A surface energy of 0.81 J/m², to within 0.07 J/m², is wanted from among 10 films with (11-20) faces. The surface energy is worked out in VASP 6.6.1 with PBEsol, one crystal at a time.

The mean nearest-neighbour distance of every candidate is already known from earlier calculations. The values are these.

\begin{tabular}{lrrr}
\hline
candidate & crystal structure & film & mean nearest-neighbour distance (Å) \\
\hline
CdAu(11-20) & R-3m & 6.0 Å & 2.74 \\
Al4InP5(11-20) & R3m & 5.9 Å & 2.36 \\
AlInSbP(11-20) & P3m1 & 8.5 Å & 2.46 \\
CoPd(11-20) & WC type & 9.3 Å & 2.43 \\
CuAuSn2(11-20) & P-3m1 & 6.3 Å & 2.65 \\
TlAuP2(11-20) & R3m & 8.1 Å & 2.40 \\
AlBSbAs(11-20) & R3m & 3.8 Å & 2.16 \\
TiMoN(11-20) & P3m1 & 4.5 Å & 1.97 \\
Pb5TeSe2S2(11-20) & R-3m & 8.6 Å & 2.81 \\
Pb5TeSe4(11-20) & R-3m & 8.7 Å & 2.88 \\
\hline
\end{tabular}

For films with (11-20) faces, earlier results link a larger mean nearest-neighbour distance with a lower surface energy in most cases. That trend steers the choice of candidate.

1. TiMoN(11-20) is calculated first and gives 2.84 J/m².
2. Since the value is too high, CuAuSn2(11-20) is chosen for its larger mean nearest-neighbour distance of 2.65 Å. Its result is 0.91 J/m².
3. On a linear estimate the target needs a mean nearest-neighbour distance of about 2.69 Å. Among the remaining candidates, CdAu(11-20) is closest at 2.74 Å. Its result is 0.81 J/m².

This is the crystal in question, and the search ends.